# Following the shear modulus of MgO (rock salt) as the share of Mg replaced by Zn changes, up to the target value

Using PET-OMAD-S in UPET 0.3.1, we look for the share of Mg replaced by Zn that brings the shear modulus of MgO (rock salt) to 72 GPa, within 3 GPa. We're limited here, because the only settings available for a run are 0, 25, 50, 75 and 100 %.

First we try 50 %. That gives 100 GPa. Too high, but one run alone doesn't show the direction, so we try 25 % next and get 113 GPa.

We stepped the wrong way there. Going to 100 %, on the opposite side, gives 71 GPa. That is within the tolerance of the target, so the search stops here. For exactly 72 GPa, interpolation between the runs gives about 98.3 %.